This run series determines the biaxial strain in the (001) plane at which the density of Sr2MgWO6 (I4/m) reaches 6.640 g/cm³, within 0.010 g/cm³. Each run is an r2SCAN calculation in the unnamed code. Calculations are restricted to the settings -3, -2, -1 and 0 %.

Run one uses 0 %. It yields 6.438 g/cm³. The current value is too low. It is known that stretching a crystal usually lowers its density. The search therefore moves to -2 %, which gives 6.593 g/cm³.

Fitting a straight line to the last two runs gives an estimate of -2.6 %. The run is made at -3 %, the nearest available setting. The result is 6.666 g/cm³. The search ends without a match. The settings -3 % and -2 % are adjacent, and their results bracket the target of 6.640 g/cm³. Neither is close enough. The nearest result is 6.666 g/cm³, from -3 %. Interpolating linearly between them gives about -2.6 %.

Each run of the workflow has one row in the table below. The rows keep the order of the runs.

```
strain (%),density (g/cm³)
0,6.438
-2,6.593
-3,6.666
```